**Search for a target substitution energy among tin-doped crystals**

For 14 tin-doped crystals, the question is which one reaches a substitution energy of 1.30 eV within 0.20 eV. One candidate after another is calculated with r2SCAN, using the unnamed plane-wave code.

Values of the change in volume per atom, taken from earlier calculations, are shown for every candidate in the table.

```
candidate	crystal structure	defect	change in volume (%)
Ga7Sb6As	R3m	Sn-doped, cell of 42 atoms	0.0
ScAlIn2N4	P2/m	Sn-doped, −1% biaxial strain in the (001) plane, cell of 32 atoms	0.7
ZrO2	P4_2/nmc	Sn-doped, cell of 48 atoms	0.4
Y3InN4	I4/mmm	Sn-doped, cell of 32 atoms	0.5
In2SbP	R3m	Sn-doped, cell of 28 atoms	-0.2
AlRu	CsCl type	Sn-doped, cell of 32 atoms	2.0
Ga4CdSb4Se	R3m	Sn-doped, cell of 30 atoms	0.0
SiN2	Pa-3	Sn-doped, cell of 48 atoms	3.0
Ti5Se4	I4/m	Sn-doped, cell of 27 atoms	2.7
Si9Ge5	R3m	Sn-doped, cell of 42 atoms	1.2
VO2	P4_2/mnm	Sn-doped, cell of 24 atoms	3.2
Ti4Co7Ge6	Im-3m	Sn-doped, cell of 34 atoms	1.6
Zr5Ga3O	P6_3/mcm	Sn-doped, cell of 36 atoms	0.6
TaMoN2	P-3m1	Sn-doped, cell of 32 atoms	2.3
```

Earlier results for tin-doped crystals show that those with a larger change in volume per atom mostly have a higher substitution energy, and this guides the choice. First in line is Sn-doped Ti5Se4. Its calculated substitution energy is 3.19 eV. The value is above the target. Moving to a smaller change in volume per atom, the search turns to Sn-doped Si9Ge5 (1.2 %), which gives 0.57 eV. According to a linear estimate from the last two results, the target corresponds to a change in volume per atom of about 1.6 %. The nearest remaining candidate is Sn-doped Ti4Co7Ge6, at 1.6 %, which yields 1.22 eV. That crystal meets the target of 1.30 eV, and the search stops here.